## Finding the biaxial strain in the (001) plane that gives BaSe (rock salt) a chosen strain normal to the plane

At what biaxial strain in the (001) plane does BaSe (rock salt) reach a strain normal to the plane of −0.260 %, to within 0.060 %? Calculations with PBEsol in GPAW 26.7.0 answer this. The set of possible runs is fixed: -2, -1, +1 and +2 %.

A first calculation at +2 % yields −0.547 %.

So far the result is too low, and we know that a crystal that is stretched in a plane usually gets thinner across it. That points to +1 % as the next setting. It gives −0.276 %.

This meets the target of −0.260 % within the tolerance, so no further runs are needed.